**Tuning the volume per atom of Ni3PtSi3Ge (Pm) through the biaxial strain in the (001) plane**

We searched for the biaxial strain in the (001) plane that gave Ni3PtSi3Ge (Pm) a volume per atom of 13.20 Å³, within 0.02 Å³. The calculations used MACE-MPA-0 in MACE 0.3.16. The available settings were -1, 0, +1 and +2 %. No others could be used.

First we tried 0 %. That gave 13.32 Å³. So far the result was too high. It is known that stretching a crystal usually gives it more volume. That pointed to -1 % as the next setting. The run gave 13.21 Å³. The target was 13.20 Å³, and this result fell within the tolerance. The search ended.